The aim is to find the share of S replaced by Se at which the volume per atom of AlWS4 (Cmmm) equals 19.811 Å³ to within 0.200 Å³. Calculations were performed with SOGGA in VASP. Calculations are available only at 0, 25, 50, 75 and 100 %.

The first run, at 100 %, gives 21.566 Å³.
A value that is too high at the very end of the range leaves only the settings on one side to be tried, and the search accordingly moved to 75 %, where the result was 20.805 Å³.
The last two results, connected by a straight line, meet the target at about 42 %. At 50 %, the closest available setting, the result is 19.852 Å³.
The deviation from the target of 19.811 Å³ is within the tolerance, and the search ends after three runs.